## Tuning the mean nearest-neighbour distance of PbTiO3 (P4mm) through the shear strain between [100] and [001]

This page records a search for the shear strain between [100] and [001] that gives PbTiO3 (P4mm) a mean nearest-neighbour distance of 1.983 Å, within 0.001 Å. All runs were made with PBEsol in Quantum ESPRESSO 7.5. Runs can be performed at the following settings only: 0, +1.2, +2.4 and +3.6 %.

A first run at +1.2 % gives 1.993 Å. The result is too high, and the direction cannot be told from a single run. At +3.6 %, 1.983 Å is then found. The target of 1.983 Å is reached within the tolerance. No further settings were tried.